The target is a lattice parameter a of 4.0564 Å for Au (fcc), with a tolerance of 0.0020 Å. The setting to be varied is the pressure. All runs use PET-OMAD-S in UPET. The choice of setting is limited. A run can be made at 0, 1.5, 3, 4.5 and 6 GPa only.

The first setting is 0 GPa. It gives 4.0766 Å. The current value is too high. We recall that pressure usually shortens the lattice parameters. This points to 1.5 GPa as the next setting, and the calculation gives 4.0637 Å.

Drawing a straight line through the last two points, we expect the target near 2.3 GPa. The run at 3 GPa, the nearest setting, gives 4.0515 Å. No available setting meets the target. The results for 1.5 GPa and 3 GPa enclose 4.0564 Å, yet both fall outside the tolerance. Of these, 3 GPa comes nearest, with 4.0515 Å. Linear interpolation places the target at about 2.4 GPa.

The runs described so far are gathered in the table below, in their original order.

| pressure (GPa) | a (Å) |
|---|---|
| 0 | 4.0766 |
| 1.5 | 4.0637 |
| 3 | 4.0515 |